The density of Ti3Nb3Al2C4 (P-3m1) depends on the biaxial strain in the (10-10) plane. We look for the biaxial strain in the (10-10) plane that gives 5.38 g/cm³, within 0.03 g/cm³. For this we run PBE calculations in GPAW. The runs are limited to -3, -1.5, 0, +1.5 and +3 %.

At 0 %, the first run gives 5.52 g/cm³. The result so far is too high. We know that stretching a crystal usually lowers its density. So the next run uses +3 %. It gives 5.27 g/cm³. A straight line through the last two runs reaches the target at about +1.7 %. The nearest available setting is +1.5 %. It gives 5.39 g/cm³. This result matches 5.38 g/cm³ within the tolerance. So the search is complete.